We sought the pressure at which the volume per atom of MgZnAl4O8 (F-43m) reaches 9.602 Å³, within 0.050 Å³. The volume per atom was calculated with CHGNet 0.3.0 in the chgnet package. Only 0, 5, 10 and 20 GPa are available as settings for the runs.

Starting at 5 GPa, we obtain 9.499 Å³.

The current result is too low. Because pressure lowers the volume per atom, the search moved to 0 GPa, which gave 9.742 Å³. 0 GPa and 5 GPa are adjacent settings, and the target of 9.602 Å³ falls between their results. Neither result lies within the tolerance. The search therefore ends without a match. The nearest result is 9.499 Å³, from 5 GPa. By linear interpolation, the target would be reached near 2.9 GPa.